This entry records a search for the strain along [1-100] under uniaxial stress at which RbVBr3 (P6_3/mmc) attains a uniaxial stress of 0.27 GPa to within 0.04 GPa, using PBEsol in VASP. For this question the available runs cover -1.5, -0.75, +0.75 and +1.5 % only.

At +0.75 %, the starting point, the calculation yields 0.19 GPa. Given that more stretching needs more tensile stress, a result that is too low calls for a move toward +1.5 %. The run there gives 0.37 GPa. The search ends without a setting inside the tolerance. The target of 0.27 GPa lies between the results for +0.75 % and +1.5 %, which are neighbours among the available settings, but both miss it. The closest is +0.75 %, with 0.19 GPa. Interpolating linearly between them places the target at roughly +1.08 %.